This section looks for the biaxial strain in the (0001) plane at which the mean nearest-neighbour distance of KZnSb (P-6m2) is 2.998 Å, within 0.007 Å. All runs use PET-MAD-S 1.6 in UPET 0.3.1. Calculations can be carried out only at the following settings: 0, +1.5, +3 and +4.5 %.

A first run at +4.5 % yields 3.076 Å.
Because stretching a crystal usually moves its atoms apart, a value that is too high indicates which side to search next. The choice is +3 %, giving 3.043 Å.
A straight line through the last two runs reaches the target at about +1.0 %. The nearest available setting is +1.5 %, which gives 3.010 Å.
A run further on, at 0 %, follows because the last step went the right way but stopped short. It gives 2.977 Å.
None of the available settings gives a result within the tolerance. The target of 2.998 Å falls between the results of the neighbouring settings 0 % and +1.5 %. +1.5 % is the closer of the two, with 3.010 Å, and a straight line between both results meets the target at about +1.0 %.